At what biaxial strain in the (11-20) plane does Ti2Al3C4 (P6_3/mmc) reach a mean nearest-neighbour distance of 2.038 Å, within 0.001 Å? I addressed this with a series of PET-MAD-S 1.6 calculations in UPET. Calculations can be carried out only at the following settings: -0.5, 0, +0.5 and +1 %.

I began at 0 % and obtained 2.042 Å. The value obtained so far was too high. Since stretching a crystal usually moves its atoms apart, I chose −0.5 % as the next setting, which gave 2.035 Å. No available setting reached the target. The neighbouring settings −0.5 % and 0 % gave results on either side of 2.038 Å, but neither fell within the tolerance. The closer of the two was −0.5 %, with 2.035 Å, and a linear interpolation between them places the target at about −0.29 %.